**Tuning the lattice parameter a of TiTaGaO6 (P4_2nm) through the pressure**

Using MACE-MPA-0 in MACE 0.3.16, we search for the pressure that gives TiTaGaO6 (P4_2nm) a lattice parameter a of 4.613 Å, within 0.003 Å. At settings other than 0, 2.5, 5 and 7.5 GPa, no runs could be done.

Starting at 0 GPa gives a value of 4.680 Å. Up to this point the value was too high. It is known that pressure usually shortens the lattice parameters, so the search moved to 2.5 GPa and obtained 4.656 Å. The last two runs give a linear estimate of about 7.0 GPa. The nearest setting to this is 7.5 GPa, where the result is 4.614 Å. The difference from the target is within the tolerance, and the search was complete after three runs.